At which strain along [001] under uniaxial stress does the density of NbReB (Fmmm) reach 12.684 g/cm³, within 0.006 g/cm³? Answered by SevenNet-l3i5 calculations in SevenNet 0.13.0. The settings are limited to -1.5, 0, +1.5 and +3 %.

First run at +1.5 %: 12.614 g/cm³.

So far the value is too low. It is known that stretching a crystal usually lowers its density, so the next run uses −1.5 % and gives 12.687 g/cm³. This lies within tolerance. No further runs are needed.